This search looks for the strain along [100] under uniaxial stress at which the uniaxial stress of AlPtMo6 (P-4m2) comes to -6.1 GPa, within 1.0 GPa. Each run uses SevenNet-0 in SevenNet. Only the values -3, -1.5, +1.5 and +3 % can be sampled in the calculations.

At +1.5 %, the first run gives 5.2 GPa. The last value was too high. It is known that more stretching needs more tensile stress. This points to -3 % as the next setting. The run gave -11.4 GPa. From a straight line through the last two points, the target lies at about -1.6 %. The run at -1.5 % gives -6.0 GPa. The value is within the tolerance. No further runs are needed. The search took three runs.

For reference, every run is listed below in the order it was made.

```
strain (%)  uniaxial stress (GPa)
1.5                           5.2
-3                          -11.4
-1.5                         -6.0
```